The goal is a formation energy of -1.521 eV/atom, within 0.090 eV/atom. There are 10 crystals of four elements to choose from, and each is calculated with PBE in Quantum ESPRESSO 7.5 only when needed. Earlier calculations give the mean nearest-neighbour distance of each candidate, listed in the table below.

| candidate | mean nearest-neighbour distance (Å) |
|---|---|
| TiTa2NbAl12 (Pmmm) | 2.72 |
| ZrHf2MoC4 (C2/m) | 2.26 |
| Zr3TiNb2N6 (Pm) | 2.20 |
| LiYSeO (P3m1) | 2.18 |
| MgMoPb2O6 (Fm-3m) | 2.13 |
| MgZn2CdO4 (P3m1) | 2.01 |
| BaSrTi2O6 (P4mm) | 2.08 |
| TaNbRhRu5 (Pmm2) | 2.74 |
| K2InAuI6 (P4/mmm) | 3.15 |
| Ca2HfSnO6 (Amm2) | 2.11 |

The choice is guided by earlier results for crystals of four elements, where a higher formation energy is mostly found together with a larger mean nearest-neighbour distance.

As a first candidate, LiYSeO gives -2.160 eV/atom.

Since the result is too low, we pick a crystal with a larger mean nearest-neighbour distance, namely ZrHf2MoC4 (2.26 Å), and get -0.719 eV/atom.

Next, a linear estimate from the last two results gives a mean nearest-neighbour distance of about 2.22 Å, so Zr3TiNb2N6 (2.20 Å) is calculated. It gives -1.494 eV/atom.

Here the search ends, since this is the crystal we wanted.